Among 11 films that contain hafnium, one is sought whose minimum direct gap equals 0.86 eV within 0.10 eV. The candidates are calculated one after the other with PBEsol in VASP 6.6.1. The mean nearest-neighbour distance of each candidate is known from earlier calculations and is listed below.

```
candidate          crystal structure                    film  mean nearest-neighbour distance (Å)
HfTiTeO3(001)                      –  7 Å, Te at the surface                                2.075
MgHf2O5(001)                    Cmcm                  15.5 Å                                1.972
RbHfAgTe3(010)                P2_1/m                   8.3 Å                                2.857
Hf2NiPtSn2(11-20)                R3m                   4.4 Å                                2.517
Hf3Sn3S4O8(010)                    –   7 Å, S at the surface                                2.112
Hf3Sn3Se2S10(110)                  –  8 Å, Se at the surface                                2.453
Hf2N2O(100)                     C2/m                  17.7 Å                                2.085
HfSiO4(010)                     Cmmm                  16.3 Å                                1.848
HfSnS4(110)                     Imma                   7.7 Å                                2.439
BaSrHf2O6(100)                 I-42m                   8.7 Å                                2.118
Zr2Hf3O10(100)                     –  9 Å, Zr at the surface                                2.053
```

Among films that contain hafnium, the minimum direct gap has in earlier results mostly fallen as the mean nearest-neighbour distance rises, and the search is guided accordingly. For Hf2NiPtSn2(11-20), the first candidate, the calculation gives 0.32 eV. The result lies below the target. The next choice is therefore HfSnS4(110), whose mean nearest-neighbour distance of 2.439 Å is smaller. Its result is 0.91 eV. As this agrees with the target value of 0.86 eV within the tolerance, this crystal is the one sought.